Problem: find the pressure for which the lattice parameter c of WMoO6 (Pmm2) equals 3.924 Å within a tolerance of 0.010 Å. Calculations use PET-MAD-S 1.6 in UPET. Consider only 0, 5, 10 and 20 GPa, since runs at any other setting are not possible here.

The first run, at 0 GPa, gives 4.044 Å. With the value too high, the next setting is chosen on the side indicated by the fact that pressure usually shortens the lattice parameters. This is 5 GPa, and the result is 3.930 Å. This lies within the tolerance, and the search ends.